## Films with (11-20) faces with a desired work function

This search identifies, among 10 films with (11-20) faces, a crystal whose work function equals 1.40 eV within 0.08 eV, calculating one candidate at a time (PBEsol, SIESTA 5.4.2).

The mean nearest-neighbour distance of each candidate is known from earlier calculations, as listed below.

```
candidate        crystal structure                    film  mean nearest-neighbour distance (Å)
TaP(11-20)                 WC type                  11.6 Å                                 2.49
SrLa(11-20)                      –  8 Å, Sr at the surface                                 3.67
Y(11-20)                       hcp                   5.4 Å                                 3.37
NiTeSe(11-20)                 P3m1                   9.3 Å                                 2.38
Pb2SeS(11-20)                 R-3m                   6.4 Å                                 2.92
NiPdBi2(11-20)               P-3m1                   4.3 Å                                 2.60
CaGe2(11-20)                  R-3m                   6.0 Å                                 2.66
ZnCu(11-20)                   R-3m                   5.2 Å                                 2.49
Ti2NbCu3(11-20)                  –  8 Å, Nb at the surface                                 2.47
TiBeB(11-20)                 P-6m2                   6.6 Å                                 2.00
```

For films with (11-20) faces, earlier results link a larger mean nearest-neighbour distance mostly to a smaller work function. This guides the selection.

1. ZnCu(11-20) is tried first, with a work function of 4.11 eV.
2. The value is too high. SrLa(11-20), with a larger mean nearest-neighbour distance (3.67 Å), gives 1.43 eV.

With this result, the crystal matching 1.40 eV is found.